# The density of states near the Fermi level as a search criterion across crystals that contain iridium

The goal is a density of states near the Fermi level of 0.70 states/eV per atom, within 0.02 states/eV per atom. We test 11 crystals that contain iridium one by one, using r2SCAN in VASP. The crystal structures were relaxed with LDA beforehand. The mean atomic mass is known for every candidate. It is listed below.

\begin{tabular}{lr}
\hline
candidate & mean atomic mass (u) \\
\hline
NiPt2IrSi4 (Pm) & 94.2 \\
PdIrRuSi6 (P3m1) & 63.1 \\
Ga3Au2Ir2Sn3 (Pm) & 134.4 \\
Ba2IrO4 (I4/mmm) & 75.8 \\
PdIr3Si3Ge (Pm) & 105.0 \\
ZrInIr4 (F-43m) & 162.5 \\
Al3Ga3Au2Ir2 (Pm) & 106.8 \\
ZrHgIr4 (F-43m) & 176.8 \\
ZrGaIr4 (F-43m) & 155.0 \\
Ga3Au2Ir2Si3 (Pm) & 107.2 \\
ZrZnIr4 (F-43m) & 154.2 \\
\hline
\end{tabular}

Earlier results for crystals that contain iridium show that a higher mean atomic mass mostly goes with a higher density of states near the Fermi level. This guides the choice.

1. First, PdIr3Si3Ge: the density of states near the Fermi level is 0.22 states/eV per atom.
2. Since this is too low, a crystal with a higher mean atomic mass is taken next: ZrInIr4, with a mean atomic mass of 162.5 u, which gives 0.71 states/eV per atom.

This is the crystal sought. In total, two runs were made.